Find, with PET-OMAD-S+D3(BJ) in UPET 0.3.1, the pressure that gives CdPbTe2 (P3m1) a lattice parameter c of 8.7590 Å within 0.0030 Å. Runs are possible only at 0, 0.5, 1, 1.5 and 2 GPa.

A first run at 1.5 GPa yields 8.7226 Å. Because pressure usually shortens the lattice parameters, a value that is too low calls for 1 GPa. Result: 8.7327 Å. Drawing a straight line through the last two results gives roughly -0.30 GPa. The closest setting, 0 GPa, yields 8.7585 Å. This matches 8.7590 Å within the tolerance. The search ends after three runs.